This section searches 11 crystals of space group P-4m2 for a bulk modulus of 134.89 GPa, with a tolerance of 4.00 GPa. Each candidate is calculated in turn with PET-OMAD-S using UPET 0.3.1.

The following table reports the mean nearest-neighbour distance of each candidate from earlier calculations.

```
candidate   mean nearest-neighbour distance (Å)
GaBP2                                     2.099
HfSiC2                                    1.989
Ge6SnPb5                                  2.719
Li3MgAl4                                  2.783
MgCd3Te4                                  2.803
MgZnSe2                                   2.482
MgHgSe2                                   2.592
Li2CuS2                                   2.339
Si3Sn                                     2.430
In6BiSb5                                  2.829
Li2MgZnAs2                                2.595
```

For crystals of space group P-4m2, earlier results indicate that the mean nearest-neighbour distance and the bulk modulus mostly move in opposite directions: a larger mean nearest-neighbour distance tends to accompany a smaller value of bulk modulus. The choice of candidates follows this.

Starting with MgCd3Te4, the bulk modulus is found to be 38.81 GPa.

The result lies below the target. The search therefore moves to GaBP2, whose mean nearest-neighbour distance is smaller at 2.099 Å, and obtains 114.70 GPa.

To raise the value, the next candidate is HfSiC2, with a smaller mean nearest-neighbour distance of 1.989 Å. Its result is 175.17 GPa.

The search ends without a match. According to the results obtained and the rule guiding the search, the wanted crystal should have a mean nearest-neighbour distance between 1.989 Å and 2.099 Å, yet no candidate still untried falls in this range. The nearest value, 114.70 GPa, belongs to GaBP2.